Which of 9 crystals of space group C2/m has a Debye temperature of 335.52 K, within 8.00 K? The Debye temperature was calculated for one candidate at a time with PBE in the unnamed code.

The following table lists the volume per atom of each candidate, taken from earlier calculations.

```
candidate	volume per atom (Å³)
Ba2SiN2Cl2	26.799
HfTi5W2C8	10.528
Cd2Sb2O7	16.324
InCu7O4	14.723
NaLi3H8Cl4O4	12.390
ZnWO3	11.671
Cd2P2O7	12.971
Cd2Bi2O7	17.491
CaMg2AsN	21.683
```

For crystals of space group C2/m, earlier results indicate that the Debye temperature is mostly lower where the volume per atom is larger. The choice of candidates follows this tendency. The search begins with InCu7O4, which gives 163.29 K. As the result falls short of the target, the search moves to a smaller volume per atom. The next candidate, HfTi5W2C8 (10.528 Å³), yields 718.38 K. Linear estimate from the last two points: target at a volume per atom of about 13.421 Å³. Closest remaining candidate: Cd2P2O7, at 12.971 Å³. Result: 407.22 K. No untried candidate has a volume per atom in the range from 12.971 Å³ to 14.723 Å³, which is where the results so far and the guiding rule place the wanted crystal. The search therefore stops here. The nearest value obtained was 407.22 K, for Cd2P2O7.